This search went through 13 crystals of space group P-4m2 to find one with a volume per atom of 10.75 Å³, within 1.00 Å³, with the volume per atom obtained for each candidate in turn from PBE+D3(BJ) calculations in Quantum ESPRESSO. The mean atomic mass of each candidate was already known and is listed below.

| candidate | mean atomic mass (u) |
|---|---|
| HgIF | 115.5 |
| Cd2TeS | 96.1 |
| GaAlN2 | 31.2 |
| HgCdTe2 | 142.1 |
| Al2PN | 24.7 |
| Al2CO | 20.5 |
| MgHgCl4 | 61.1 |
| HgIBr | 135.8 |
| Cd2TeSe | 107.8 |
| AlInAs2 | 72.9 |
| NaAgHgTe2 | 117.3 |
| Ga2AsP | 61.3 |
| CuAgCl2 | 60.6 |

Previous results for crystals of space group P-4m2 pointed to a larger volume per atom in those with a higher mean atomic mass, and this served as the guide for the search.

1. The search began with Cd2TeS. Its volume per atom was calculated as 29.71 Å³.
2. That was too high, so a crystal with a lower mean atomic mass came next: Al2CO, whose mean atomic mass was 20.5 u. It gave 11.13 Å³.

That result matched 10.75 Å³ within the tolerance, so the search stopped after two runs.